Target: a density of 4.19 g/cm³ for YScV2Si4S4 (I4mm), within 0.01 g/cm³. Setting: biaxial strain in the (001) plane. Method: PBEsol in VASP 6.6.1. Calculations are available only at 0, +0.8, +1.6 and +2.4 %.

Run one uses +2.4 % and gives 4.09 g/cm³.

Because stretching a crystal usually lowers its density, a result that is too low points to +0.8 %. That setting gives 4.19 g/cm³. The target is reached within the tolerance. In total, two runs were made.